### Tuning the volume per atom of ZrTi2N3 (P-3m1) by strain along [0001] under uniaxial stress

The target is a volume per atom of 10.40 Å³ for ZrTi2N3 (P-3m1), within 0.01 Å³. We calculate with PBE in ABINIT to locate the strain along [0001] under uniaxial stress that gives it. Runs are available at -1.5, -0.75, 0, +0.75 and +1.5 % and at no other setting.

A first calculation at 0 % gives 10.44 Å³. With the value too high, the study turns to the side that the physics favours, because stretching a crystal usually gives it more volume. It runs -1.5 % and obtains 10.37 Å³. From the last two runs, a linear estimate puts the target at about -0.86 %. The run at -0.75 %, the nearest available setting, returns 10.40 Å³. That meets the target of 10.40 Å³ within the tolerance, and the search stops after three runs.